Screening point defects in crystals that contain palladium for a target defect formation energy

Among 12 point defects in crystals that contain palladium, which reaches a defect formation energy of 1.997 eV to within 0.200 eV? Unnamed-code calculations with LDA, one candidate at a time, will tell.

Previous calculations provide the maximum shift of a host atom for each candidate, shown in the table.

```
candidate    crystal structure                                                                        defect  max. shift of a host atom (Å)
NiPdSi                   P-62m                                           Ni-on-Pd antisite, cell of 27 atoms                          0.112
Pd2Si                    P-62m                             Pd-on-Si antisite (site 2 of 2), cell of 27 atoms                          0.281
La7PdRuTe2                  Cm                             Ru-on-La antisite (site 1 of 7), cell of 33 atoms                          0.794
CrPdO2                    C2/m                                                   O vacancy, cell of 31 atoms                          0.377
Co3PdSi8                  Cmmm                          Si vacancy (next to 4 Co and 6 Si), cell of 23 atoms                          0.149
PdPtSiGe                    Pm                    Ge vacancy (next to 4 Pd, 2 Pt and 2 Si), cell of 31 atoms                          0.092
CoPd2RuSi8                P2/m              Si vacancy (next to 2 Co, 1 Pd, 1 Ru and 6 Si), cell of 23 atoms                          0.161
Pd                         fcc                                             Pd interstitial, cell of 28 atoms                          0.364
CoPdTe4                   P2/m  Pd-on-Co antisite, −1.6% biaxial strain in the (001) plane, cell of 24 atoms                          0.160
K2PdC2                   P-3m1                                                   C vacancy, cell of 29 atoms                          0.769
ZnHgPd6                  P-6m2                             Zn-on-Pd antisite (site 1 of 2), cell of 24 atoms                          0.136
Cu3Au4PdSn4               C2/m                             Pd-on-Cu antisite (site 1 of 3), cell of 36 atoms                          0.167
```

Guide for the choice: in earlier results for point defects in crystals that contain palladium, the defect formation energy was mostly higher where the maximum shift of a host atom was larger. First run: the Pd-on-Cu antisite in Cu3Au4PdSn4, giving -0.721 eV. Since that is too low, the O vacancy in CrPdO2, with a larger maximum shift of a host atom of 0.377 Å, is next. Result: 4.491 eV. Linear estimate: maximum shift of a host atom ≈ 0.277 Å. Closest remaining candidate: the Pd-on-Si antisite in Pd2Si, at 0.281 Å. Result: 1.916 eV. The crystal fits the target 1.997 eV. The search is finished.